## Finding the biaxial strain in the (0001) plane that gives Mg6Cd2Se3S5 (P3m1) a chosen volume per atom

For Mg6Cd2Se3S5 (P3m1), we look for the biaxial strain in the (0001) plane at which the volume per atom equals 25.11 Å³ within 0.06 Å³. Each run uses PBEsol in VASP. We can run the calculation only at -1.5, 0, +1.5 and +3 %.

The search opens with a run at 0 %. It yields 24.36 Å³.
The value so far is too low. Since stretching a crystal usually gives it more volume, the next run moves to +3 %, which gives 25.13 Å³.
This lies within the tolerance, and the search ends after two runs.
An interpolation between the runs puts the exact value of 25.11 Å³ near +2.92 %.